The question is which of 11 bismuth-doped crystals has a change in volume per atom of 0.9 %, within 0.1 %. It is answered by calculating the change in volume per atom of the candidates one by one, with PET-OMAD-S in UPET 0.3.1. The distance to the site's neighbours of each candidate is known from earlier calculations and is listed in the following table.

```
candidate    crystal structure                      defect  mean distance to neighbours (Å)
TiTaCN                     R3m  Bi-doped, cell of 52 atoms                           2.3244
LiMgSb            half-Heusler  Bi-doped, cell of 24 atoms                           2.7596
Cd3TeSe2                 P-3m1  Bi-doped, cell of 24 atoms                           3.0465
SiC                       P3m1  Bi-doped, cell of 40 atoms                           2.1317
Cu3SbSe4                Pmn2_1  Bi-doped, cell of 32 atoms                           2.7385
Si4Ge3Sn                   R3m  Bi-doped, cell of 32 atoms                           2.6637
Te                      P3_221  Bi-doped, cell of 27 atoms                           3.0642
Nb3Pb                    Pm-3n  Bi-doped, cell of 32 atoms                           2.9671
Sn4Pb2Se3S3                 Pm  Bi-doped, cell of 24 atoms                           3.0671
CaZn2Sb2                 P-3m1  Bi-doped, cell of 30 atoms                           3.2020
In4Sn3Pb                 I-42m  Bi-doped, cell of 32 atoms                           3.1372
```

The choice of candidates can be guided by earlier results for bismuth-doped crystals. In those, the change in volume per atom was mostly smaller when the distance to the site's neighbours was larger.

The search is started with Bi-doped Cu3SbSe4. Its change in volume per atom comes out as 1.3 %. The result lies above the target. For this reason Bi-doped LiMgSb is taken next, as its distance to the site's neighbours is larger (2.7596 Å). A value of 0.9 % is obtained. With this crystal the target is reached, so no further candidates need to be calculated.